## Selecting among crystals that contain carbon by their bulk modulus

The question here is which of 8 crystals that contain carbon has a bulk modulus of 248.3 GPa to within 3.0 GPa. We calculate the bulk modulus candidate by candidate with PET-OMat-S, using UPET 0.3.1.

Earlier calculations give the formation energy for every candidate, as summarised in the following table.

```
candidate              formation energy (eV/atom)
MgZnC2N4 (I2_12_12_1)                      -0.395
Ti2RuC2N (P-3m1)                           -0.641
Si7PbC8 (P3m1)                              0.072
Si4GeC5 (R3m)                              -0.127
Zr2Hf2Nb2C3N3 (Pm)                         -1.268
NbCrC (P2/m)                               -0.258
TaCrC2 (P4/mmm)                            -0.183
MoSi2C3 (Imm2)                              0.228
```

Among crystals that contain carbon, a higher formation energy has mostly gone together with a lower bulk modulus in earlier results. This trend guides which candidate we try next.

1. Calculating NbCrC first, we find a bulk modulus of 223.6 GPa.
2. Being below the target, this calls for a candidate with a lower formation energy. MgZnC2N4, at -0.395 eV/atom, gives 63.8 GPa.
3. MgZnC2N4 does not follow the rule of thumb: its result lies further from the target, so the formation energy is not the whole story. The search continues. To bring the result up, we pick a crystal with a lower formation energy, namely Zr2Hf2Nb2C3N3 (-1.268 eV/atom), and obtain 247.6 GPa.

This is close enough to 248.3 GPa to satisfy the tolerance, and we take this crystal as the result.